# A screen of crystals that contain hafnium for a chosen band gap

To find which of 11 crystals that contain hafnium reaches a band gap of 1.723 eV within 0.030 eV, the candidates are calculated in turn with HSE06@PBE in GPAW. The calculations start from structures that were relaxed earlier with r2SCAN+D3(BJ).

The mean atomic mass of each candidate is already known and is listed below.

| candidate | structure | mean atomic mass (u) |
|---|---|---|
| HfSeS | R3m | 96.51 |
| HfPtSe2S2 | Pm | 99.27 |
| ZrHf3Se8 | P-1 | 104.87 |
| Zr2HfSe6 | R-3 | 92.75 |
| Hf2TeSeS2 | P-1 | 104.61 |
| ZrHf3Se8 | C2/m | 104.87 |
| HfPt2S6 | P-31m | 84.56 |
| HfSeS | P-3m1 | 96.51 |
| ZrHfSe4 | C2/m | 97.60 |
| ZrHf4Se10 | P-3m1 | 106.33 |
| Hf3SeS5 | R3 | 86.08 |

In earlier results for crystals that contain hafnium, the band gap mostly falls as the mean atomic mass rises, so that a higher mean atomic mass goes with a smaller band gap. The candidates are chosen accordingly.

The first crystal to be calculated is HfSeS (R3m), and the result is 1.091 eV. The last result falls short of the target, so HfPt2S6 is calculated next, with a lower mean atomic mass of 84.56 u. It gives 1.919 eV. The last two results, joined by a straight line, meet the target at a mean atomic mass of about 87.39 u. Of the remaining crystals, Hf3SeS5 (86.08 u) is closest. It gives 1.860 eV. The result is above the target. The search therefore moves to a crystal with a higher mean atomic mass, Zr2HfSe6 (92.75 u), which gives 1.235 eV. The search over four runs did not find the crystal it was looking for. Based on the guiding rule and the values obtained, its mean atomic mass should lie between 86.08 u and 92.75 u. No untried candidate falls in this window. The value closest to the aim was 1.860 eV, for Hf3SeS5.